The goal is to find the biaxial strain in the (001) plane at which the mean nearest-neighbour distance for Al2Ru (I4/mmm) comes to 2.578 Å, within 0.002 Å. I ran PBEsol calculations in GPAW at several settings. We can only run at -1, -0.5, 0, +0.5 and +1 %, which means the closest match among those is the best we can report.

First run: 0 %, giving 2.587 Å. The value so far is too high. Since stretching a crystal usually moves its atoms apart, the next setting to try is -1 %, which gave 2.571 Å. From the last two runs, a linear estimate gives about -0.56 %. The next run is at -0.5 %, the closest setting available, and it gives 2.579 Å. Good enough, as it's inside the tolerance, and the search ends there.